## Finding a crystal with a set maximum gap near the Fermi level among point defects in crystals that contain oxygen

The question is which of 9 point defects in crystals that contain oxygen has a maximum gap near the Fermi level of 2.8 eV, within 0.1 eV. I answer it by calculating the candidates one after another with PBEsol in SIESTA 5.4.2.

I start from earlier calculations, which give the change in volume per atom for every candidate:

| candidate | crystal structure | defect | change in volume (%) |
|---|---|---|---|
| W3MoO12 | Pmm2 | Ta-doped, cell of 32 atoms | 0.8 |
| AlGaAg2O4 | P-3m1 | Sc-doped, cell of 32 atoms | 2.6 |
| HfSi3O8 | P2/m | 6.25% N | 0.6 |
| BaSrHf2O6 | Cmmm | 16.7% N | 2.1 |
| Cs2CdSe2O6 | R-3m | Al-doped, cell of 44 atoms | −2.0 |
| Ba2H3NO6 | P-62m | Y-doped, cell of 24 atoms | −9.5 |
| ZrSnO4 | Cmmm | Sb-doped, cell of 24 atoms | 1.2 |
| Ba2ZnMoO6 | Fm-3m | N-doped, cell of 40 atoms | 0.2 |
| TaNbO5 | P2/m | 10% N | 23.2 |

Earlier results for point defects in crystals that contain oxygen show that those with a larger change in volume per atom mostly have a smaller maximum gap near the Fermi level, and I used this to guide my choice.

The first candidate is Ta-doped W3MoO12, with a maximum gap near the Fermi level of 0.5 eV. Since the result is too low, I moved to Y-doped Ba2H3NO6, whose change in volume per atom is smaller at −9.5 %. The result is 2.8 eV. With this result, I have found the crystal I was looking for, after two runs.